### Target elastic constant C33 in crystals that contain rhenium

Among 14 crystals that contain rhenium, one with an elastic constant C33 of 353 GPa, within 20 GPa, is sought. The elastic constant C33 is obtained with SevenNet-l3i5 in SevenNet, one candidate per run.

The following values of the volume per atom come from earlier calculations on the candidates.

| candidate | structure | volume per atom (Å³) |
|---|---|---|
| ZnAlRe2 | P4/mmm | 14.7 |
| NaReO4 | I4_1/a | 14.9 |
| PdIrRe6 | P-6m2 | 14.9 |
| AgReO4 | I4_1/a | 15.1 |
| Re3MoTe4S4 | R3m | 22.4 |
| ReMoO6 | P4/mmm | 13.9 |
| Al2Re | CdI2 type | 14.1 |
| ReMoP2 | P-3m1 | 14.4 |
| LiDy4Cd2Re | R-3m | 24.6 |
| K2ReCl2F4 | P4/mmm | 21.5 |
| Sr2ReGeO6 | P-3m1 | 13.7 |
| Fe2Re | P6_3/mmc | 11.8 |
| NaCuRe2O8 | I-4 | 15.4 |
| Ba2HfReO6 | P4/mmm | 14.2 |

The candidates are crystals that contain rhenium. For such crystals that contain rhenium, earlier results link a larger volume per atom with a lower elastic constant C33 in most cases. The choice relies on this link.

For the first candidate, ReMoO6, the elastic constant C33 comes out as 520 GPa. The result is too high, so the next candidate has a larger volume per atom: NaCuRe2O8, at 15.4 Å³. It gives 42 GPa. Fitting a straight line to the last two points gives a target volume per atom near 14.4 Å³. ReMoP2, with 14.4 Å³, is the nearest candidate left and gives 433 GPa. Joining the two most recent results by a straight line indicates a volume per atom of about 14.6 Å³. Among those left, ZnAlRe2 (14.7 Å³) lies nearest and gives 311 GPa. The search ends without a match. Judging from the results so far and the rule guiding the search, the wanted crystal should have a volume per atom between 14.4 Å³ and 14.7 Å³, but none of the remaining candidates falls in that range. The closest result was that of ZnAlRe2, at 311 GPa.